Searching crystals that contain silicon for a given transverse speed of sound

The goal: among 11 crystals that contain silicon, find a transverse speed of sound of 1.1 km/s. Within 0.1 km/s is fine. The transverse speed of sound comes from PBEsol, run in CP2K, candidate by candidate.

For each candidate we already know the mean atomic mass. Here it is:

| candidate | mean atomic mass (u) |
|---|---|
| NbSiBi (P4/nmm) | 110 |
| Ca6SiBiN2 (Fm-3m) | 51 |
| SiSn3 (P-4m2) | 96 |
| Ca6AuSiN2 (Fm-3m) | 49 |
| Si11Ge3 (R3m) | 38 |
| SiGe2 (P3m1) | 58 |
| Ca2SiGeO6 (Fm-3m) | 28 |
| SiGe3 (P-4m2) | 61 |
| Ni2Pd2Si3Ge (Pm) | 61 |
| SiPb3 (P-4m2) | 162 |
| Ca6SiGeN2 (Fm-3m) | 37 |

Earlier results for crystals that contain silicon show a pattern. Those with a higher mean atomic mass mostly have a lower transverse speed of sound. We use that to pick the next candidate.

Start with Si11Ge3. It comes out at 4.5 km/s.

Too high. So next we want a higher mean atomic mass. That's NbSiBi, at 110 u. It gives 3.1 km/s.

The value is too high, so we move to a higher mean atomic mass. We take SiPb3 (162 u) and get 1.1 km/s.

That is close enough to 1.1 km/s. We are done after three runs.